Can one of 11 crystals that contain carbon reach a formation energy of 1.10 eV/atom? A match within 0.08 eV/atom counts. We test candidates one after another with PBE, run in CP2K 2026.2.

For each candidate, the volume per atom comes from earlier calculations. They are listed here.

```json
[
  {"candidate": "TiCO4", "structure": "Cmmm", "volume per atom (Å³)": 8.56},
  {"candidate": "ZrVSnC", "structure": "Pmm2", "volume per atom (Å³)": 19.20},
  {"candidate": "Nb3CN2", "structure": "P6_322", "volume per atom (Å³)": 10.98},
  {"candidate": "ScZr2C3", "structure": "I4/mmm", "volume per atom (Å³)": 12.88},
  {"candidate": "MgGaHC", "structure": "P4/mmm", "volume per atom (Å³)": 10.98},
  {"candidate": "TaInC2", "structure": "P6_3mc", "volume per atom (Å³)": 15.68},
  {"candidate": "TiTaCN", "structure": "R3m", "volume per atom (Å³)": 10.42},
  {"candidate": "Ti2NbCN2", "structure": "Immm", "volume per atom (Å³)": 10.17},
  {"candidate": "Zr4CN3", "structure": "Cmmm", "volume per atom (Å³)": 12.50},
  {"candidate": "Hf2CN", "structure": "P-3m1", "volume per atom (Å³)": 12.00},
  {"candidate": "Cd2ReC2", "structure": "Imm2", "volume per atom (Å³)": 19.41}
]
```

For crystals that contain carbon, earlier results point one way. When the volume per atom is larger, the formation energy is mostly higher too. That helps decide which candidate to try.

1. The first candidate is ZrVSnC. Its formation energy comes out at 0.63 eV/atom.
2. That falls short. Next is Cd2ReC2, whose volume per atom is larger at 19.41 Å³. The calculation yields 1.05 eV/atom.

This is the crystal the search was looking for.